# Which pressure gives HfO2 (Pnma) the wanted volume per atom

This search looks for the pressure that gives HfO2 (Pnma) a volume per atom of 9.53 Å³, within 0.02 Å³. Each run is a calculation with PBEsol in the unnamed plane-wave code. The calculations could be run only at -2, -1, 0, 0.3, 0.7, 1.5, 3, 5, 7.5 and 10 GPa.

The search begins at 3 GPa, which gives 9.68 Å³. So far the value is too high. Physics tells us that pressure lowers the volume per atom. That points the search toward 5 GPa. The run there gives 9.61 Å³. The last two runs define a straight line. It hits the target at roughly 7.29 GPa. At 7.5 GPa, the nearest setting, the value is 9.53 Å³. It lies within the tolerance of the target. No further run is needed.